This section searches 8 crystals of space group C2/m that contain carbon for a density of states near the Fermi level of 0.55 states/eV per atom, with a tolerance of 0.02 states/eV per atom. We compute the density of states near the Fermi level of one candidate after another with PBE in the unnamed code. Earlier calculations give the volume per atom of each candidate, as the following table lists.

| candidate | volume per atom (Å³) |
|---|---|
| Nb4W2C3 | 13.599 |
| ZrVCr4C4 | 10.523 |
| Hf2CN | 12.228 |
| HfTiMo2C4 | 10.828 |
| TiVCr4C4 | 9.759 |
| Hf2TiWC4 | 11.340 |
| Nb4V2C3 | 13.192 |
| Ge3C | 17.425 |

The choice of the next candidate follows a trend seen in earlier results for crystals of space group C2/m that contain carbon: a larger volume per atom mostly comes with a lower density of states near the Fermi level.

For TiVCr4C4, our first candidate, the calculation yields 0.90 states/eV per atom.

Too high a value calls for a larger volume per atom. With 13.192 Å³, Nb4V2C3 fits, and its calculation yields 0.56 states/eV per atom.

This is the crystal the search looks for, and the search ends after two runs.